I am looking for a crystal among 10 crystals of space group Pm that contain phosphorus whose effective electron mass is 0.133 mₑ, within 0.003 mₑ. Each candidate is calculated in turn with r2SCAN in GPAW. All structures had first been relaxed using PBEsol.

Earlier calculations provide the band gap for all candidates, listed here.

| candidate | band gap (eV) |
|---|---|
| AlGa7Sb2As5P | 0.5 |
| AlGa2InAs2P2 | 0.9 |
| Al2GaIn2As3P2 | 1.3 |
| AlGa3SbAs2P | 0.8 |
| Al4GaIn5As6P4 | 1.1 |
| AlGaIn6P8 | 1.2 |
| Al2Ga2InAs3P2 | 1.3 |
| AlGa7SbAs5P2 | 0.7 |
| Ga5In3P8 | 1.5 |
| AlGa2InP4 | 1.6 |

The choice is guided by earlier results for crystals of space group Pm that contain phosphorus. In these, crystals with a larger band gap mostly also have a larger effective electron mass. First candidate: AlGa7SbAs5P2, with an effective electron mass of 0.090 mₑ. The result is below the target. I turn to a crystal with a larger band gap, Al4GaIn5As6P4 (1.1 eV), which gives 0.099 mₑ. Since the value is too low, a larger band gap is needed. Ga5In3P8 has 1.5 eV and gives 0.175 mₑ. The result is above the target. I turn to a crystal with a smaller band gap, AlGaIn6P8 (1.2 eV), which gives 0.131 mₑ. The search is complete after four runs, since this crystal is the one that was looked for.